Among 13 crystals of space group Cm that contain silicon, we seek one with a bulk modulus of 130.07 GPa, allowing a deviation of 5.00 GPa. Each candidate is calculated separately with r2SCAN, using the unnamed code.

For each candidate, the formation energy is already available from earlier calculations and is collected in the table that follows.

| candidate | formation energy (eV/atom) |
|---|---|
| Si9Ge2Sn | 0.0507 |
| ZrHf3Si8 | -0.5882 |
| In2SiGeO7 | -2.1691 |
| SiGe | 0.0260 |
| SiGe6Sn4C | 0.2521 |
| Sc2SiGeO7 | -3.1030 |
| VMoSiGe3 | -0.1542 |
| WMoSiGe3 | -0.0668 |
| Y2SiGeO7 | -3.1701 |
| Si7Ge4Pb | 0.1186 |
| Si7Ge4C | 0.1873 |
| V2Mo2Si7Ge | -0.3778 |
| Cu4SiGeTe6 | -0.1147 |

The choice of candidates followed a trend seen in earlier results for crystals of space group Cm that contain silicon, where a higher formation energy mostly comes with a lower bulk modulus.

The search begins with SiGe, and the calculation gives 84.54 GPa.

That result is too low, so the next candidate is a crystal with a lower formation energy: ZrHf3Si8, whose formation energy is -0.5882 eV/atom. It gives 132.99 GPa.

With this the search ended, since this crystal meets the target of 130.07 GPa, after two runs in total.